### Which share of Ti replaced by Hf gives ZrTi3O8 (Pm) the density we want

The question is at which share of Ti replaced by Hf the density of ZrTi3O8 (Pm) reaches 3.77 g/cm³, within 0.10 g/cm³. I answer it with LDA calculations in VASP. The available runs cover 0, 33.3, 66.7 and 100 %, with nothing in between.

The first run, at 0 %, gives 2.93 g/cm³.

A value below the target came from the very first run, which used an extreme setting. Only the settings on the opposite side are left, and 33.3 % is tried next, giving 3.73 g/cm³.

That result is close enough to 3.77 g/cm³, and the search ends after two runs.